Selection of crystals of space group P-3m1 that contain nitrogen by density

Calculations with LDA in SIESTA are made, one candidate after another, to find which of 12 crystals of space group P-3m1 that contain nitrogen reaches a density of 5.269 g/cm³ within 0.200 g/cm³. Known in advance for all candidates is the mean atomic mass, as listed here:

```
candidate,mean atomic mass (u)
Al2InN3,35
WMo2N3,70
Sc2AlN3,26
Ti2CN,30
ScGaN2,36
NbMo2N3,54
ScBN2,21
NbMoN2,54
Sc2GaN3,34
ScAlN2,25
YAl5N6,26
ScInN2,47
```

The choice follows a trend seen in earlier results for crystals of space group P-3m1 that contain nitrogen, in which a higher mean atomic mass mostly goes with a higher density. For Al2InN3, the first candidate, the calculation yields 6.103 g/cm³. Being too high, this result points to a crystal with a lower mean atomic mass. The choice falls on Ti2CN (30 u), which yields 5.322 g/cm³. This value agrees with the target of 5.269 g/cm³ within the tolerance, so this crystal is the one sought.